The aim is to identify which of 15 crystals of space group R-3m has a volume per atom of 20.161 Å³, within 0.800 Å³. The volume per atom is calculated for one candidate at a time with PBEsol in VASP.

The candidates and their previously known mean atomic masses are as follows.

```
candidate    mean atomic mass (u)
ScHfN2                      62.87
NaCoO2                      28.48
GeSnSe2                     87.32
Mg6ZnSe7                    54.57
Sr2CuBrO2                   58.45
CaAs2C                      50.48
NaAsSe2                     63.96
Zr2HfWF12                   48.30
Ba10Br4N5Cl                 89.92
AlB12C2                     12.05
Fe3Pb2                     116.39
La2AlFeO6                   45.66
CaNi4O8                     30.99
Mg2Sc3AlO8                  24.18
SrCd                       100.02
```

The choice of candidates is guided by earlier results for crystals of space group R-3m, in which a higher mean atomic mass mostly goes with a larger volume per atom.

A first calculation for NaCoO2 gave a volume per atom of 9.274 Å³. To bring the value up, the next pick had a higher mean atomic mass. It was NaAsSe2, whose mean atomic mass was 63.96 u, and the result was 22.652 Å³. Joining the last two results by a straight line, the target corresponds to a mean atomic mass of approximately 57.35 u. The calculation for Sr2CuBrO2, the nearest remaining candidate at 58.45 u, gave 21.837 Å³. As the last result is too high, Mg6ZnSe7, with a lower mean atomic mass (54.57 u), was calculated next and gave 19.959 Å³. The value falls within the tolerance, so the search was stopped at this crystal.